## The biaxial strain in the (10-10) plane at which Al3Ga3SbAs5 (P3m1) attains a prescribed in-plane stress

The biaxial strain in the (10-10) plane is varied until the in-plane stress of Al3Ga3SbAs5 (P3m1) lies within 0.300 GPa of -1.745 GPa. The in-plane stress is obtained with SevenNet-l3i5 in SevenNet. Only the settings -3, -1.5, +1.5 and +3 % are available for calculation.

Starting at -3 %, the result is -3.323 GPa. The search has so far given a value that is too low. We used the fact that more stretching needs more tensile stress to choose the next setting. That setting is +1.5 %. The result is 1.577 GPa. A linear estimate from the last two runs places the target near -1.6 %. The run at -1.5 %, the nearest available setting, gives -1.641 GPa. This result matches the target of -1.745 GPa within the tolerance. The search ends here, after three runs.